Calculations with PBE in VASP seek the thickness of a film with (010) faces at which the work function of FeCo (Cmmm) equals 4.856 eV, within 0.002 eV. Calculations are available only at 4, 6.1, 8.1 and 10.1 Å.

The first run is made at 10.1 Å. The result is 4.867 eV.

A result that is too high at an extreme setting leaves settings on one side only. The search therefore continued with 8.1 Å. This run gave 4.857 eV.

This is close enough to the target. The search took two runs in all.